Search over biaxial strain in the (001) plane for ZnPt (P4/mmm). Target Fermi velocity: 11.002 ×10⁵ m/s ± 0.004 ×10⁵ m/s. Method PBE, program GPAW. We can compute at -3.6, -2.4, -1.2 and 0 %, and at no setting in between.

At 0 % the result is 11.043 ×10⁵ m/s. Run one sat at the edge of the available settings and came out too high. With one side left to search, -2.4 % is next. Result: 11.000 ×10⁵ m/s.

This is within tolerance of the target, so the search ends. Interpolated setting for exactly 11.002 ×10⁵ m/s: about -2.29 %.